### Which strain along [11-20] under uniaxial stress gives Ge2As2Te5 (P-3m1) the volume per atom we want

Take Ge2As2Te5 (P-3m1). Which strain along [11-20] under uniaxial stress gives it a volume per atom of 28.88 Å³, to within 0.01 Å³? We'll find out by running rVV10 in the unnamed code. Runs are possible at -2.25, -1.5, -0.75 and 0 %. That's the full list.

First run: −0.75 %. Result: 28.97 Å³. So far the value is too high. We know that stretching a crystal usually gives it more volume. So the next setting is −2.25 %. It gives 28.80 Å³. Draw a straight line through the last two runs. It hits the target at about −1.54 %. The nearest setting we can use is −1.5 %. There we get 28.88 Å³. Close enough to 28.88 Å³. We can stop.

The table below lists every run so far, in order.

```
strain (%)  volume per atom (Å³)
−0.75                      28.97
−2.25                      28.80
−1.5                       28.88
```